This section searches for the biaxial strain in the (0001) plane that gives CdTe (wurtzite) a volume per atom of 38.68 Å³, within 0.08 Å³, using revPBE in GPAW. The available settings are 0, +1, +2 and +3 %. Calculations at any other setting cannot be requested.

At 0 %, the first calculation gives 37.12 Å³. The next run uses +1 %. It was chosen because the value so far is too low and because stretching a crystal usually gives it more volume. The result is 37.61 Å³. A straight line through the last two runs reaches the target at about +3.2 %. The nearest setting available is +3 %, which gives 38.63 Å³. This meets the target within the tolerance, and the search is complete after three runs.